**Finding the strain along [0001] under uniaxial stress at which Ta4Fe2IrOs (R-3m) has the mean nearest-neighbour distance we want**

Take Ta4Fe2IrOs (R-3m). We change its strain along [0001] under uniaxial stress until the mean nearest-neighbour distance is 2.6871 Å, within 0.0050 Å. The calculations are PET-OMat-S, done in UPET 0.3.1. The catch is that runs exist for -3.6, -2.4, -1.2 and 0 % and for nothing in between.

Start with 0 %. The value comes out at 2.7098 Å. Right now we are too high. From physics, stretching a crystal usually moves its atoms apart. So the next run should use −2.4 %. That run gives 2.6533 Å. A linear estimate from the last two points puts the target near −1.0 %. We run at −1.2 %, the closest available setting. That gives 2.6871 Å. This meets the target 2.6871 Å within the tolerance. No more runs are needed.